This example shows how to search 10 crystals of two elements for a linear thermal expansion coefficient at 300 K of 6.51 ×10⁻⁶/K, to within 0.60 ×10⁻⁶/K, by calculating the linear thermal expansion coefficient at 300 K of one candidate at a time with PBEsol in Quantum ESPRESSO 7.5. From earlier calculations we already know the Debye temperature of each candidate:

| candidate | elastic Debye temperature (K) |
|---|---|
| LaAl2 (cubic Laves) | 373 |
| ScRu (CsCl type) | 366 |
| IrRu2 (CdI2 type) | 530 |
| PtW (Pmma) | 378 |
| MgAg (CsCl type) | 290 |
| CuIr (WC type) | 346 |
| K2S (antifluorite) | 242 |
| Ti3Pt (Pm-3n) | 353 |
| FeP2 (Pnnm) | 796 |
| MgCu2 (cubic Laves) | 401 |

We can use earlier results for crystals of two elements here: those with a higher Debye temperature mostly have a smaller linear thermal expansion coefficient at 300 K, so this guides the choice.

The search starts with CuIr, for which we obtain 8.99 ×10⁻⁶/K.

Too high. Following the rule of thumb, we move to a higher Debye temperature and try MgCu2 (401 K), which gives 14.79 ×10⁻⁶/K.

Against the rule of thumb, MgCu2 takes us further from the target. This shows that Debye temperature is not the only thing that matters, but we continue. Since the value is too high, we look for a higher Debye temperature. IrRu2 has 530 K, and its result is 6.64 ×10⁻⁶/K.

The result is near enough to 6.51 ×10⁻⁶/K, and this crystal is the one we wanted.